The question is which of 11 single layers has an ionisation energy of 9.8 eV, within 0.1 eV. We calculate the ionisation energy one candidate at a time, with HSEsol in VASP. The crystal structures were relaxed beforehand with PBE+D3(BJ). The following table lists the band gap for each candidate, taken from earlier calculations.

<table>
<tr><th>candidate</th><th>band gap (eV)</th></tr>
<tr><td>Sb2Te3</td><td>1.22</td></tr>
<tr><td>AsP</td><td>1.25</td></tr>
<tr><td>PtS2</td><td>2.69</td></tr>
<tr><td>NiO2</td><td>2.85</td></tr>
<tr><td>ZrS2</td><td>1.85</td></tr>
<tr><td>Sb2Te2O</td><td>1.39</td></tr>
<tr><td>AuI</td><td>2.61</td></tr>
<tr><td>InS</td><td>2.76</td></tr>
<tr><td>Al2SeS</td><td>2.77</td></tr>
<tr><td>GeAsSe</td><td>2.77</td></tr>
<tr><td>SnS2</td><td>2.34</td></tr>
</table>

We are guided by earlier results for single layers, in which those with a larger band gap mostly show a higher ionisation energy. For InS, the first candidate, the ionisation energy is 7.0 eV. We are below the target, so we move to a larger band gap and take NiO2 (2.85 eV). The result is 9.8 eV. This crystal satisfies the requirement, and we can stop after two runs.